### Searching films that contain selenium for a target electron affinity

The question here is which of 10 films that contain selenium has an electron affinity of 3.590 eV, to within 0.060 eV. We calculate the electron affinity for one candidate at a time with HSE06@PBE in GPAW. The geometries used here come from an earlier relaxation with PBEsol. Earlier calculations give the following band gaps for the candidates.

| candidate | crystal structure | film | band gap (eV) |
|---|---|---|---|
| BaSeS(010) | Cc | 9.6 Å | 2.299 |
| YHSe(11-20) | P-6m2 | 9.5 Å | 2.524 |
| NaLiY2Se4(010) | C2/m | 4.1 Å | 3.802 |
| ZnCdSeS(11-20) | R3m | 10.0 Å | 2.492 |
| PdPtSe4(010) | P2_1/c | 5.9 Å | 1.637 |
| BaSeS3(001) | P2_1/m | 13.6 Å | 1.998 |
| ZnSe(10-10) | wurtzite | 10.3 Å | 2.725 |
| Cd3Te2Se(100) | I-4m2 | 4.5 Å | 2.506 |
| AlInAg2Se4(100) | I-4 | 12.0 Å | 1.295 |
| Ge3TeSeS(010) | Cm | 7.9 Å | 1.247 |

The choice is guided by earlier results for films that contain selenium, in which candidates with a larger band gap mostly have a smaller electron affinity. A first calculation, for Ge3TeSeS(010), yields an electron affinity of 3.830 eV. This is above the target, so we move to a crystal with a larger band gap, namely PdPtSe4(010) (1.637 eV), which gives 4.162 eV. Against the rule of thumb, PdPtSe4(010) ends up further from the target. The band gap is therefore only part of the picture, and the search continues. Since the value is too high, a crystal with a larger band gap comes next. That is BaSeS(010), at 2.299 eV, and it yields 2.638 eV. From a straight line through the last two results, the band gap we want is about 1.885 eV. The nearest remaining candidate is BaSeS3(001) (1.998 eV), giving 3.531 eV. This crystal is the one sought, which ends the search after four runs.